**A target density among crystals of space group Pm**

This section searches 16 crystals of space group Pm for a density of 4.587 g/cm³, with a tolerance of 0.200 g/cm³. The calculations use PET-MAD-S 1.6 in UPET and proceed candidate by candidate.

The table below lists the mean atomic masses of the candidates, which are already known.

```
candidate	mean atomic mass (u)
AlGa5As3P2N	56
HfTiSi2O8	34
Pd3PtSi2Ge2	89
TiTa2VC2	81
Zr2TiMoSi4	55
Si11Ge5	42
AlGa2BAs4	60
AlAgSe2	73
AlIn2Sb2As	96
HfTi7Si8	46
NbWSi3Ge	72
GaIn3P4	67
ZrTi2PdSi4	51
In3Tl5C6	103
Al4Ga2In2As5N3	56
ZnHg3SeS3	105
```

Earlier results for crystals of space group Pm show that those with a higher mean atomic mass mostly have a higher density. This trend guides the choice of the next candidate.

For AlAgSe2, the first candidate, the calculation yields 5.352 g/cm³. The next candidate, GaIn3P4, has a lower mean atomic mass of 67 u, since the last result was too high. It gives 4.600 g/cm³. This value is close enough to the target of 4.587 g/cm³. The search among the crystals ends here.